### Adjusting strain along [1-100] under uniaxial stress to reach a target volume per atom for AlCuO2 (R-3m)

Which strain along [1-100] under uniaxial stress gives AlCuO2 (R-3m) a volume per atom of 10.03 Å³, within 0.01 Å³? Each run is an r2SCAN calculation in VASP. Calculations can be done at 0, +1, +2 and +3 % only.

Run 1 at 0 % yields 9.90 Å³. Current value: too low. It is known that stretching a crystal usually gives it more volume. This points to +1 % as the next setting, and it gives 9.97 Å³. Drawing a straight line through the last two results gives about +1.9 %. +2 % is the nearest setting and yields 10.03 Å³. This meets the target within the tolerance, and no further runs are needed.